**Choosing among crystals of space group P3m1 that contain cadmium to match a set elastic constant C13**

This page records a search among 12 crystals of space group P3m1 that contain cadmium for an elastic constant C13 of 11 GPa, with a tolerance of 2 GPa. Each candidate is calculated in turn with MACE-MPA-0 in MACE 0.3.16.

Earlier calculations provide the formation energy for every candidate, shown here.

| candidate | formation energy (eV/atom) |
|---|---|
| MgCd3Se2S2 | −0.79 |
| Mg2Zn3CdTe6 | −0.62 |
| Cd3HgTe2S2 | −0.43 |
| CaZn2CdO4 | −1.75 |
| Mg2Zn3CdS6 | −0.97 |
| Cd5HgTe6 | −0.44 |
| Li6In5Cd | −0.28 |
| Mg3Zn2CdSe6 | −0.96 |
| ZnCd2SnO4 | −1.19 |
| Zn2Cd3CuO6 | −1.13 |
| Cd4Hg2Te5S | −0.37 |
| Mg2Zn3CdSe6 | −0.87 |

Previous results for crystals of space group P3m1 that contain cadmium point to a trend: a higher formation energy mostly comes with a lower elastic constant C13. The search follows this trend.

For Mg2Zn3CdTe6, the first candidate, the calculated elastic constant C13 is 24 GPa. Since the value is too high, a crystal with a higher formation energy comes next. That is Cd4Hg2Te5S, at −0.37 eV/atom, and it yields 21 GPa. Too high, then, so we look for a higher formation energy and pick Li6In5Cd (−0.28 eV/atom). The result is 12 GPa. This crystal is the one sought, which ends the search after three runs.